For ZrS2 (single layer), we look for the share of S replaced by Se that brings the band gap to 0.80 eV, within 0.03 eV. The runs are done with PBE in VASP 6.6.1. Runs can only be done at 0, 25, 50, 75 and 100 %. Nothing in between is available.

A first run at 75 % gives a value of 0.56 eV. The first value lies below the target. Which way to move is not yet known, so a second run follows at 25 %, with 0.82 eV. This lies within the tolerance, and the search ends. Interpolation puts the setting for exactly 0.80 eV at roughly 28.8 %.